Here it is shown how the pressure can be found at which the mean nearest-neighbour distance of Ni3PtGe4 (Cmmm) equals 2.5522 Å to within 0.0010 Å. Each run is a calculation with PBEsol in VASP. Calculations can be run only at the following settings: 0, 2, 4 and 6 GPa.

A value of 2.5435 Å is found in the first run, which is made at 6 GPa. So far the result is too low. It is known that pressure usually brings the atoms closer together. Accordingly, 4 GPa is tried next, and 2.5524 Å is obtained. The difference from the target, 2.5522 Å, is now within the tolerance, so the search can be ended. When the results of the runs are interpolated, a setting of about 4.04 GPa is found for exactly 2.5522 Å.